Band gap of AlB6N7 (Fmm2) as a function of pressure

For AlB6N7 (Fmm2), the band gap depends on the pressure. Using PBE+D3(BJ) in VASP, we search for the pressure that gives 2.6 eV, within 0.1 eV. Consider only 0, 1, 2 and 4 GPa, since runs at any other setting are not possible here.

At 2 GPa, the calculation yields 2.9 eV. The value is above the target, and a single point gives no direction. We therefore try 1 GPa, which gives 3.0 eV. Drawing a straight line through the last two results puts the target near 5.0 GPa. The closest setting available is 4 GPa. It gives 2.6 eV. The tolerance is satisfied, and the search is complete.